### Matching a wanted formation energy among crystals that contain tantalum

Here the question is which crystal among 13 crystals that contain tantalum reaches a formation energy of -2.98 eV/atom, within 0.10 eV/atom. We calculate the formation energy candidate by candidate with LDA in SIESTA 5.4.2. We can use the mean atomic mass, which is already known for all candidates, and which the table below lists.

```
candidate          mean atomic mass (u)
Ta2MoSi6 (I4/mmm)                    70
Ta2AlGa (Cmmm)                      115
TaSbC2 (P3m1)                        82
TaAl (R-3m)                         104
TaVGe4 (Pmc2_1)                      87
Ta2WMoSi8 (Cmm2)                     72
TaSiSnC (P3m1)                       85
TaNb3O8 (P2/m)                       49
TaVH2S6 (R3)                         43
TaPb2BiO6 (Pmm2)                     90
HfTa2NbSi4 (Pmm2)                    93
TaPt3Se7S (P3m1)                    113
NaLiTaNbO6 (R3)                      40
```

Among crystals that contain tantalum, earlier results show that the formation energy is mostly higher when the mean atomic mass is higher, which gives us a sensible order in which to test the candidates.

We start with HfTa2NbSi4, whose formation energy comes out as -0.39 eV/atom. The result lies above the target. Following the rule of thumb, we pick a crystal whose mean atomic mass is lower, namely NaLiTaNbO6 (40 u), and obtain -3.01 eV/atom. With this result the search is over, because this crystal is the one being sought.